To find the biaxial strain in the (001) plane giving WMoSi3Ge (P4mm) a density of 8.65 g/cm³ (tolerance 0.02 g/cm³), a series of r2SCAN calculations was run in VASP. Permitted settings for the runs: 0, +0.75, +1.5 and +2.25 %.

The first run, at 0 %, gives 8.75 g/cm³. Given that the present value is too high and that stretching a crystal usually lowers its density, the appropriate next setting is +0.75 %. It gives 8.64 g/cm³. This meets the target of 8.65 g/cm³ within the tolerance, and the search stops here.